Suppose we want a crystal with a band gap of 0.17 eV, give or take 0.04 eV, among 9 crystals that contain selenium. We calculate the band gap of the candidates one by one with PBEsol+D3(BJ), using PySCF. Before these calculations, the structures had been relaxed with another method, PBE+D3(BJ).

To guide the search, we can use the mean atomic mass of each candidate, which is already known and given in the table.

```
candidate,mean atomic mass (u)
Bi3SbTe4Se2 (Cm),141.70
GaInSe2 (R3m),85.62
Al2SeS (P3m1),41.25
In6Te4SeS (Cm),109.20
As4Se3S3 (Cm),63.28
LiSe2ClO2 (Imm2),38.72
Al4SeS3 (P3m1),35.38
In6Te2Se3S (Cm),101.09
Ga4SeS3 (P3m1),56.76
```

A useful guide here comes from earlier results for crystals that contain selenium. In these, a higher mean atomic mass is mostly found together with a smaller band gap, and we chose candidates accordingly.

1. We start with Al4SeS3. Its band gap is 1.11 eV.
2. The result is above the target. Following the rule of thumb, we turn to a higher mean atomic mass and try In6Te4SeS (109.20 u), which gives 0.31 eV.
3. That lies above the target, so we move to Bi3SbTe4Se2, which has a higher mean atomic mass of 141.70 u. The calculation gives 0.15 eV.

So this is the crystal that was sought, and the search ends at this point.